## Finding the strain along [001] under uniaxial stress that gives SrLi2Ta2O7 (I4/mmm) a chosen effective hole mass

Calculations with PBE in Quantum ESPRESSO are used to find the strain along [001] under uniaxial stress at which the effective hole mass of SrLi2Ta2O7 (I4/mmm) comes to 1.714 mₑ, within 0.008 mₑ. Only the settings -1.5, 0, +1.5 and +3 % are available for runs.

The search starts at 0 %, with a result of 1.596 mₑ. The value is below the target, and a single run does not show which way to go. A second run at +3 % gives 1.710 mₑ. This meets the target of 1.714 mₑ within the tolerance, and no further runs are needed.